Finding the strain along [001] under uniaxial stress that gives MgZn4Te4Se (Imm2) a chosen mean nearest-neighbour distance

For MgZn4Te4Se (Imm2) we are looking for the strain along [001] under uniaxial stress that gives a mean nearest-neighbour distance of 2.6412 Å, with a tolerance of 0.0005 Å. The calculations use PBE in VASP. Keep in mind that runs are possible only at -2.4, -1.2, 0, +1.2 and +2.4 %, and at no other setting.

A first run at 0 % gives 2.6457 Å. The value so far is too high. We know that stretching a crystal usually moves its atoms apart, so the next setting should be on the side this points to. That is -1.2 %, and it gives 2.6433 Å. A straight line through the last two runs reaches the target at about -2.2 %. The nearest setting we can use is -2.4 %, and it gives 2.6414 Å. That is within the tolerance, and the search stops after three runs.